The aim here is to find, among 10 crystals that contain gallium, one with a longitudinal speed of sound of 4.260 km/s to within 0.100 km/s. Each candidate gets its own PBEsol calculation in VASP 6.6.1, one after the other.

We already have the mean nearest-neighbour distance for all candidates from earlier work, as follows.

| candidate | structure | mean nearest-neighbour distance (Å) |
|---|---|---|
| Sc2GaInO6 | R3 | 2.0168 |
| ScGaCu2O4 | P-6m2 | 1.8852 |
| GaPt | P2_13 | 2.5910 |
| LiGa2Co | Heusler | 2.5071 |
| ScGa2InO6 | P-3m1 | 1.9800 |
| ScTaAlGa | Pmm2 | 2.8010 |
| GaPt5P | P4/mmm | 2.5176 |
| YGaO3 | Pnma | 2.0307 |
| AlGaSbAs | Cm | 2.5089 |
| GaAs | R-3m | 2.4559 |

Among crystals that contain gallium, a larger mean nearest-neighbour distance has mostly gone with a lower longitudinal speed of sound in earlier results, so that is our guide here. The first candidate is ScGa2InO6, and it gives 7.157 km/s. To bring the value down to the target, we chose a crystal with a larger mean nearest-neighbour distance, namely GaPt at 2.5910 Å. The result is 4.311 km/s. This is the one we were looking for, found after two runs.